This search determines the pressure that brings the lattice parameter a of LaLuAl2O6 (P4/mmm) to 3.65 Å, within 0.01 Å. Calculations use TPSS and are performed in VASP. Runs are available only at the following settings: 0, 3, 6 and 12 GPa.

Run 1, at 0 GPa: 3.71 Å. The current result is too high. It is known that pressure usually shortens the lattice parameters. Accordingly, 3 GPa is chosen next. Result: 3.70 Å. Direction correct, step insufficient. Next run at 6 GPa: 3.68 Å. Assuming a linear dependence between the last two runs gives 10.5 GPa. The closest setting available, 12 GPa, yields 3.65 Å. The search is terminated: the tolerance is satisfied after four runs.